**Search over pressure for a target lattice parameter c of LuVO4 (I4_1/amd)**

This section records a search for the pressure at which the lattice parameter c of LuVO4 (I4_1/amd) equals 6.092 Å to within 0.005 Å. All runs used PET-OMAD-S in UPET. I can only run the calculation at the following settings: 0, 3, 6 and 9 GPa.

A first calculation at 0 GPa gives 6.125 Å. The current value is too high. From physics, pressure usually shortens the lattice parameters. The next setting is therefore 3 GPa, and there the value is 6.091 Å.

I accepted this value, since it lies within the tolerance, and made no further runs. Interpolated between the runs, the value of exactly 6.092 Å lies at about 2.91 GPa.